We searched for the biaxial strain in the (001) plane that brought the volume per atom of LuAlGa2O6 (Cm) to 11.30 Å³, within 0.05 Å³, using PBE calculations in Quantum ESPRESSO. Only the settings -3, -1.5, 0, +1.5 and +3 % were accessible to the calculations.

Starting at 0 %, the calculation returned 11.67 Å³. The result was too high, and it is known that stretching a crystal usually gives it more volume. The search therefore moved to −3 %, which gave 11.19 Å³. The target lay between the results at −3 % and 0 %, so the next run was made at −1.5 %, between the two. It gave 11.43 Å³. No setting met the requirement. The neighbouring settings −3 % and −1.5 % gave results on either side of 11.30 Å³, and both were outside the tolerance. −3 % came closest, at 11.19 Å³, and linear interpolation placed the target at roughly −2.3 %.